This section searches 12 crystals that contain oxygen for one whose mean nearest-neighbour distance equals 1.8154 Å, allowing a deviation of 0.0200 Å. Each candidate is calculated separately in VASP 6.6.1 with MS0.

Values of the mean atomic mass, available beforehand for every candidate, are collected in the table below.

| candidate | structure | mean atomic mass (u) |
|---|---|---|
| TiGeO4 | I-4m2 | 30.7 |
| CuScO2 | P6_3/mmc | 35.1 |
| TiSiO4 | I-4m2 | 23.3 |
| ZrO | rock salt | 53.6 |
| Bi2SeO2 | I4/mmm | 105.8 |
| RbScO2 | P6_3/mmc | 40.6 |
| Ba2ZrPbO6 | Fm-3m | 66.9 |
| KTaO3 | cubic perovskite | 53.6 |
| WMoO6 | P4/n | 47.0 |
| Sc3ZnO | Pm-3m | 43.2 |
| TiVO4 | I-4m2 | 27.1 |
| ScAuO2 | P6_3/mmc | 68.5 |

The choice of candidates draws on earlier results for crystals that contain oxygen, which indicate that a higher mean atomic mass mostly goes together with a larger mean nearest-neighbour distance.

1. Starting with ScAuO2, the calculated mean nearest-neighbour distance is 2.0535 Å.
2. The result is above the target, which points to a crystal with a lower mean atomic mass. For WMoO6, with a mean atomic mass of 47.0 u, the value obtained is 1.8125 Å.

The deviation from the target lies within the tolerance. This crystal is accordingly the one sought, found after two runs.